## Searching crystals of space group P-3m1 that contain nitrogen for a given maximum zone-centre phonon frequency without LO shift

Problem: 14 crystals of space group P-3m1 that contain nitrogen are candidates for a maximum zone-centre phonon frequency without LO shift of 657.30 cm⁻¹, within 7.00 cm⁻¹. We calculate them one by one with PBEsol in the unnamed code. From earlier calculations, the candidates have the following values of mean nearest-neighbour distance.

| candidate | mean nearest-neighbour distance (Å) |
|---|---|
| Nb4Al2CN | 2.3326 |
| Zr2HfN3 | 2.2542 |
| TiMoN2 | 2.1267 |
| LaIn2N3 | 2.4074 |
| Sc2GaN3 | 2.1840 |
| MgBe2N2 | 1.8505 |
| TiNbN2 | 2.1396 |
| Ti3C2N | 2.1207 |
| ZrWN2 | 2.2056 |
| MnAg2N2 | 2.1641 |
| Zr2NbC2N | 2.2687 |
| WMoN2 | 2.1634 |
| ZrCrN2 | 2.1416 |
| NbRuN2 | 2.1053 |

Earlier results for crystals of space group P-3m1 that contain nitrogen show that a larger mean nearest-neighbour distance mostly goes with a lower maximum zone-centre phonon frequency without LO shift. This guides the choice. Calculating Zr2NbC2N first yields a maximum zone-centre phonon frequency without LO shift of 613.99 cm⁻¹. The result is below the target, so we move to a smaller mean nearest-neighbour distance and take ZrWN2, at 2.2056 Å. Result: 555.82 cm⁻¹. ZrWN2 goes the wrong way, contrary to the rule of thumb. So mean nearest-neighbour distance is not the whole story. We go on. Since the value is too low, NbRuN2 follows, its mean nearest-neighbour distance being smaller at 2.1053 Å. It yields 658.38 cm⁻¹. Its value matches 657.30 cm⁻¹ within the tolerance, so this is the crystal looked for.